Take Bi2TeSeS (R3m). We change its biaxial strain in the (0001) plane until the minimum direct gap is 0.181 eV, within 0.005 eV. The calculations are PBE+D3(BJ), done in CP2K. Nothing between the listed points is computed. The available settings are -1, -0.5, 0, +0.5 and +1 %.

We start at 0 %. The result is 0.199 eV. That is too high. One run does not tell us which way to go, so we try +1 %. It gives 0.164 eV. From a straight line through the last two runs, the target sits at roughly +0.51 %. Running at +0.5 %, the closest option, gives 0.178 eV. That does it. At +0.5 % we get 0.178 eV, which counts as 0.181 eV. We needed three runs.